Tuning the minimum direct gap of CaSnCl4 (P4/nmm) by pressure

To find the pressure at which the minimum direct gap of CaSnCl4 (P4/nmm) comes to 3.116 eV within 0.009 eV, we ran rev-vdW-DF2 calculations in VASP 6.6.1. Runs were only possible at 0, 1, 2, 3 and 4 GPa.

Starting at 0 GPa, we obtained 3.137 eV. After the first run at the end of the range gave too high a value, the only settings left were on one side of it. We ran 1 GPa next. The result was 3.115 eV. With that, the target was met and the search was closed.